### BN (P6_3/mmc): choosing the biaxial strain in the (0001) plane to obtain a given minimum direct gap

For BN (P6_3/mmc), the aim is a minimum direct gap of 3.096 eV, within 0.020 eV, and the quantity to be varied is the biaxial strain in the (0001) plane. The calculations were carried out at the optB88-vdW level in SIESTA 5.4.2. Calculations are, however, available only at 0, +1.2, +2.4 and +3.6 %, so the answer must be drawn from these settings alone.

We begin at 0 %, which gives 3.417 eV.

+2.4 % is taken next, because the first run, made at the outermost setting, returned a value that was too high and so left only one direction open. The value at +2.4 % is 3.207 eV.

Drawing a straight line through the two most recent results, one expects the target at roughly +3.7 %. At +3.6 %, the nearest available setting, the value is 3.102 eV.

This agrees with the target of 3.096 eV to within the tolerance, and the search ends after three runs.